Which of 12 crystals of space group R-3 has a mean nearest-neighbour distance of 2.12 Å, within 0.01 Å? We calculated the mean nearest-neighbour distance with SevenNet-l3i5 in SevenNet 0.13.0, one candidate at a time.

Below, each candidate is listed together with its known mean atomic mass.

| candidate | mean atomic mass (u) |
|---|---|
| La2ZrPbO6 | 67.2 |
| AgBiO3 | 73.0 |
| Sc4Ti3O12 | 27.1 |
| La2TiSnO6 | 54.0 |
| CsAsF6 | 40.2 |
| Li2NbVO6 | 25.4 |
| La2TiInO6 | 53.7 |
| La2MgCrO6 | 45.0 |
| ZnGeO3 | 37.2 |
| Pr2TiAlO6 | 45.3 |
| Al3GaS6 | 34.3 |
| LuInO3 | 67.6 |

Earlier results for crystals of space group R-3 show that those with a higher mean atomic mass mostly have a larger mean nearest-neighbour distance. This trend was used to guide the choice among the candidates.

The calculation for La2ZrPbO6, taken first, gives 2.22 Å. With the value above the target, the search moved to La2TiSnO6, a crystal with a lower mean atomic mass (54.0 u), which gives 2.11 Å. With the tolerance met, this crystal is identified as the one sought.